## Exercise: the lattice parameter a of LiCdH2 (P4/mmm) as a function of the pressure

Using Quantum ESPRESSO and PBEsol, we search for the pressure at which LiCdH2 (P4/mmm) reaches a lattice parameter a of 3.76 Å within 0.01 Å. Calculations are available only at the following settings: 0, 2.5, 5 and 10 GPa.

At 0 GPa, the first result is 3.92 Å. Recall that pressure usually shortens the lattice parameters. The value so far being too high, the next run takes 5 GPa, and the result is 3.83 Å. Next, a straight line through the two latest points suggests about 8.9 GPa. The nearest available choice, 10 GPa, yields 3.76 Å. Here the result meets the target within the tolerance, and the search is complete after three runs.